## Searching among crystals of four elements for a wanted formation energy

Which of 13 crystals of four elements has a formation energy of 0.8117 eV/atom, within 0.1000 eV/atom? To find out, I calculated the formation energy for one candidate at a time. I used PBEsol in SIESTA.

The following table gives the mean atomic mass of each candidate, which is already known.

```
candidate,mean atomic mass (u)
TaNb2Al7Co2 (Cm),56
ScGeBiTe4 (I-4m2),120
Tl4TeSeC2 (R3m),131
Ta2NiRuSi2 (R-3m),96
Mn2CdPdSb2 (R3m),95
Zr4HfC2O3 (R-3m),62
VAuSeO (Pmm2),86
AlGa3PN3 (Cm),39
AlGa3As2N2 (Cmm2),52
Ba2SrTi3O9 (Cmmm),43
Sr2TaAlO6 (R-3),48
HfGe2SnO8 (Cmm2),48
Hf3Co3SiGe2 (P-62m),98
```

We use a trend to guide the search. For crystals of four elements, earlier results link a higher mean atomic mass to a higher formation energy in most cases. First, HfGe2SnO8 is calculated. The result is -2.0878 eV/atom. The result falls short of the target. The next crystal needs a higher mean atomic mass. ScGeBiTe4 fits this with 120 u. Its result is -0.4128 eV/atom. Since the value is too low, the search moves to a higher mean atomic mass. The next candidate is Tl4TeSeC2, with 131 u. It gives 0.8679 eV/atom. The result lies within the tolerance. This crystal is the answer, found after three runs.